This entry searches 12 crystals of space group P-43m for one whose elastic constant C44 is 27.0 GPa to within 0.8 GPa. Candidates are calculated one after another with Stillinger-Weber, using LAMMPS. The table below lists the mean nearest-neighbour distance for each candidate, taken from earlier calculations.

| candidate | mean nearest-neighbour distance (Å) |
|---|---|
| Cd3HgSe4 | 2.62 |
| Hg4TeSe3 | 2.66 |
| Cd3HgS4 | 2.53 |
| Cd4Te3Se | 2.71 |
| Zn4TeSe3 | 2.49 |
| Cd3HgTe4 | 2.80 |
| Hg4SeS3 | 2.55 |
| ZnCd3Se4 | 2.54 |
| Zn3CdS4 | 2.38 |
| Zn4SeS3 | 2.37 |
| Zn3CdTe4 | 2.67 |
| CdHg3Te4 | 2.80 |

For crystals of space group P-43m, earlier calculations indicate that where the mean nearest-neighbour distance is larger, the elastic constant C44 is mostly lower. This trend steers the search.

The search opens with Hg4TeSe3, for which the result is 21.1 GPa. The value is too low, which points to a smaller mean nearest-neighbour distance. The next choice, Hg4SeS3 at 2.55 Å, yields 27.5 GPa. This result lies within the tolerance, and the crystal is the one sought.